**Screening crystals that contain phosphorus for a target effective electron mass**

Calculations with SCAN in VASP are used to identify which of 10 crystals that contain phosphorus has an effective electron mass of 0.358 mₑ, within 0.010 mₑ. The candidates are treated one at a time. The calculations were performed on structures relaxed beforehand with PBEsol. Earlier calculations provide the minimum direct gap for each candidate, as given in the following table.

```
candidate,minimum direct gap (eV)
Na3Li3P2 (Pmmm),1.02
Ga2InAs2P (I-4m2),0.68
SrIn2P2 (P6_3/mmc),0.73
B2PN (R3m),1.57
Al5InAs4P2 (Pmm2),1.67
Al2In4SbP5 (Pm),0.60
Ta2NbPO10 (Cm),2.78
B5SbAs2P2 (I-4m2),0.54
Al6PN5 (Cm),1.13
Al3AsPN (Imm2),0.80
```

The choice is guided by earlier results for crystals that contain phosphorus, in which those with a larger minimum direct gap mostly also have a larger effective electron mass. The first crystal calculated is Al3AsPN, with the result 0.205 mₑ. This is too low, so a crystal with a larger minimum direct gap is taken next: Al6PN5, whose minimum direct gap is 1.13 eV. It gives 0.280 mₑ. A straight line through the last two results puts the target at a minimum direct gap of about 1.47 eV. Of those left, B2PN comes nearest (1.57 eV), and it gives 0.398 mₑ. After three runs, no crystal satisfying the criterion has been found. The results obtained and the rule that directed the search indicate a minimum direct gap in the range from 1.13 eV to 1.57 eV for the wanted crystal. No candidate that has not yet been tried lies in this range. The nearest value recorded is 0.398 mₑ, for B2PN.